The mean nearest-neighbour distance of VMoSe2S2 (P-6m2) depends on the biaxial strain in the (0001) plane. Target: 2.453 Å, tolerance 0.001 Å. Each run is a PBE+D3(BJ) calculation in VASP. Results can be obtained only for 0, +0.8, +1.6 and +2.4 %.

Run 1 at 0 % gives 2.436 Å. The last result was too low. The next step follows because stretching a crystal usually moves its atoms apart. It is +0.8 %, which gives 2.442 Å. A straight line through the last two runs reaches the target at about +2.27 %. The nearest available setting is +2.4 %. It gives 2.455 Å. The target lies between the results at +0.8 % and +2.4 %. Next is +1.6 %, between them. It gives 2.449 Å. No setting meets the tolerance. The target 2.453 Å lies between the results for +1.6 % and +2.4 %, two neighbouring settings. Neither is close enough. The nearest is +2.4 %, with 2.455 Å. A straight line between the two results reaches the target at about +2.13 %.